Calculations with Quantum ESPRESSO, using PBEsol, are employed to determine the biaxial strain in the (001) plane at which the strain normal to the plane of Zr6AlSb (C2/m) equals -1.13 % to within 0.30 %. Calculations are, however, available only at -2, -1, +1 and +2 %, so the answer must be drawn from these settings alone.

The calculation at -2 % returns 2.79 %.

Because a crystal that is stretched in a plane usually gets thinner across it, a value that is too high indicates which side of the range to explore. The next run, at +1 %, yields -1.22 %.

As this is within the tolerance of the target, the search is complete, having required two runs in all.

By interpolation, the setting that gives precisely -1.13 % is about +0.93 %.